### Which of the crystals of space group P3m1 that contain sulfur has the Young's modulus we want

The question is which of 10 crystals of space group P3m1 that contain sulfur has a Young's modulus of 56.44 GPa, within 1.00 GPa. I calculated the Young's modulus for one candidate at a time, with Stillinger-Weber in LAMMPS 22 Jul 2025.

Here is the mean nearest-neighbour distance of each candidate, taken from earlier calculations.

| candidate | mean nearest-neighbour distance (Å) |
|---|---|
| Zn4TeS3 | 2.38 |
| Zn5CdS6 | 2.35 |
| Zn3Cd3Te5S | 2.63 |
| Zn2HgS3 | 2.38 |
| Cd6Te3Se2S | 2.65 |
| ZnCdHg2Te2S2 | 2.54 |
| CdHg3TeS3 | 2.56 |
| Hg4TeS3 | 2.56 |
| Cd4TeS3 | 2.55 |
| Hg2TeS | 2.60 |

The choice was guided by earlier results for crystals of space group P3m1 that contain sulfur. In those, a larger mean nearest-neighbour distance mostly came with a lower Young's modulus.

The search began with Hg4TeS3. That gives 51.82 GPa. Too low, so I picked ZnCdHg2Te2S2, whose mean nearest-neighbour distance is smaller at 2.54 Å. Its result is 56.32 GPa. That matches the target of 56.44 GPa. The search ends with this crystal, after two runs.